# The minimum direct gap of crystals of three elements: a screening study

We search 10 crystals of three elements for a crystal whose minimum direct gap is 4.3 eV to within 0.2 eV. Each candidate is calculated separately with PBE0, using VASP. The crystal structures used here had been relaxed beforehand with PBE. The following table lists the candidates together with their known mean atomic mass.

| candidate | mean atomic mass (u) |
|---|---|
| HgCdTe2 (P3m1) | 142.1 |
| Zn5CdS6 (P3m1) | 52.6 |
| Sc3GaO6 (R3) | 30.1 |
| TiSiO4 (P-3m1) | 23.3 |
| Zn4CdS5 (R3m) | 53.4 |
| TiSi3O8 (P-4) | 21.7 |
| YAlO3 (P6_3/mmc) | 32.8 |
| K2CuAs (Cmcm) | 54.2 |
| ZnSiN2 (R3m) | 30.4 |
| YScO3 (P3m1) | 36.4 |

For crystals of three elements, earlier results suggest that the minimum direct gap is mostly smaller where the mean atomic mass is higher. We use this as a guide.

1. The search begins with TiSi3O8, for which the minimum direct gap is 6.9 eV.
2. The result is too high. Going to a higher mean atomic mass leads us to K2CuAs (mean atomic mass 54.2 u), with a result of 2.5 eV.
3. We next take YScO3, whose mean atomic mass of 36.4 u is closest to the linear estimate of 40.9 u from the last two results. It gives 6.4 eV.
4. From a straight line through the two most recent results, the target corresponds to a mean atomic mass of about 46.0 u. The closest remaining crystal is Zn5CdS6 (52.6 u), with a result of 3.4 eV.

The outcome of this search is negative. Based on the results in hand and on the rule that steered the choice of candidates, we expected the right crystal to have a mean atomic mass somewhere between 36.4 u and 52.6 u. The remaining candidates all lie outside that range, so no further run was set up. Of the crystals computed, Zn5CdS6 gave the nearest value, 3.4 eV.